### Crystals of space group P-31m screened for isotopically pure lattice thermal conductivity at 300 K

Which of 8 crystals of space group P-31m has an isotopically pure lattice thermal conductivity at 300 K of 9.05 W/(m K) within 0.30 W/(m K)? Candidates are calculated one after the other with PET-OMat-S in UPET. Known values of the mean atomic mass for all candidates are given in the following table.

| candidate | mean atomic mass (u) |
|---|---|
| CaSb2O6 | 42.18 |
| HgAs2O6 | 49.60 |
| CdAs2O6 | 39.81 |
| CdP2O6 | 30.04 |
| CaAs2O6 | 31.77 |
| SrBi2O6 | 66.84 |
| PbSb2O6 | 60.75 |
| CdSb2O6 | 50.21 |

In earlier results for crystals of space group P-31m, mean atomic mass and isotopically pure lattice thermal conductivity at 300 K mostly change in opposite directions. Candidates are chosen accordingly.

SrBi2O6 is calculated first and gives 4.60 W/(m K). The result falls short of the target. The next candidate has a lower mean atomic mass: HgAs2O6 (49.60 u), which gives 6.44 W/(m K). Too low. Moving to a lower mean atomic mass, the next run is CdAs2O6 (mean atomic mass 39.81 u), with a result of 8.90 W/(m K). This meets the target of 9.05 W/(m K), so the search ends with this crystal after three runs.